# Tuning the volume per atom of FeAuPd6 (P4/mmm) by biaxial strain in the (110) plane

For FeAuPd6 (P4/mmm), which biaxial strain in the (110) plane gives a volume per atom of 15.601 Å³, within 0.010 Å³? Each run is a MACE-MPA-0 calculation in MACE. The set of possible settings is fixed. It consists of 0, +0.5, +1 and +1.5 %.

First run: 0 %, giving 15.409 Å³.

Because stretching a crystal usually gives it more volume and the current value is too low, the next setting to try is +1 %. This yields 15.597 Å³.

The result is close enough to the target 15.601 Å³. No further run is needed.